# Locating a crystal with a given ionisation energy among films that contain phosphorus

The task is to find, among 9 films that contain phosphorus, a crystal whose ionisation energy is 3.5 eV to within 0.1 eV. Candidates are computed one by one with PBEsol in VASP. The mean nearest-neighbour distance of each candidate is known from earlier calculations and is listed below.

\begin{tabular}{lrrr}
\hline
candidate & crystal structure & film & mean nearest-neighbour distance (Å) \\
\hline
Na3P(0001) & P6\_3/mmc & 4.4 Å & 2.873 \\
Al5Sb2P3(100) & I-4m2 & 4.1 Å & 2.370 \\
RbTiPBr2(11-20) & P-6m2 & 4.2 Å & 2.550 \\
Al2GaP3(11-20) & P3m1 & 9.7 Å & 2.340 \\
Al2Ga2InP5(11-20) & R3m & 3.9 Å & 2.312 \\
GaIn4As3P2(11-20) & R3m & 4.2 Å & 2.484 \\
B2PN(11-20) & R3m & 5.8 Å & 1.573 \\
Ga2In2SbAsP2(11-20) & – & 8 Å, Sb at the surface & 2.443 \\
Ga3As2P(100) & Imm2 & 7.9 Å & 2.369 \\
\hline
\end{tabular}

For films that contain phosphorus, previous results suggest that the ionisation energy is mostly lower where the mean nearest-neighbour distance is larger. The choice is guided by this.

For the first candidate, Ga3As2P(100), the calculation gives 5.1 eV. That is too high, so next we take a crystal with a larger mean nearest-neighbour distance: Na3P(0001), whose mean nearest-neighbour distance is 2.873 Å. It gives 2.6 eV. A linear estimate based on the last two results suggests a mean nearest-neighbour distance of about 2.692 Å. We therefore calculate RbTiPBr2(11-20), whose mean nearest-neighbour distance of 2.550 Å is the nearest remaining, and find 3.5 eV. The search is therefore over: this crystal meets the requirement.